Setting the maximum zone-centre vibration frequency of CaCN2 (R-3m) by adjusting the share of Ca replaced by Mg

The maximum zone-centre vibration frequency of CaCN2 (R-3m) should come to 2120.1 cm⁻¹, within 4.0 cm⁻¹. Runs with PET-OMAD-S in UPET 0.3.1 search for the share of Ca replaced by Mg that gives it. We can run at 0, 33.3, 66.7 and 100 % only.

Starting at 66.7 % gives 2093.8 cm⁻¹. Too low. One run gives no direction, so the second is at 100 %, giving 2122.7 cm⁻¹. With this result inside the tolerance, the search is complete.